The question here is what strain along [001] under uniaxial stress brings the band gap of Cd3HgSeS3 (Pm) to 1.360 eV, within 0.008 eV. Runs with GLLB-SC in GPAW are used to find it. The calculations use structures that had first been relaxed with PBEsol. The settings covered by the runs are -1.5, 0, +1.5 and +3 %. No other settings can be checked with this data.

At 0 %, the first calculation gives 1.310 eV. The value is below the target, and a single run does not show the direction to take. A second run at +3 % gives 1.197 eV. From a straight line through the last two points, the target lies at about -1.3 %. The run at -1.5 %, which is closest to that, gives 1.355 eV. With 1.355 eV at -1.5 %, the target of 1.360 eV is reached after three runs.